This memo tracks a search: for In4As3P (P-43m), what biaxial strain in the (001) plane brings the volume per atom to 29.028 Å³ within 0.030 Å³? Each run uses PBE in VASP. The settings available for runs are 0, +0.8, +1.6 and +2.4 %, and only those.

At 0 %, the first result is 28.832 Å³. So far the result is too low. We know that stretching a crystal usually gives it more volume, so that points to +0.8 % as the next setting. It gives 29.023 Å³. Good enough: it is inside the tolerance band around 29.028 Å³, so no further runs are needed.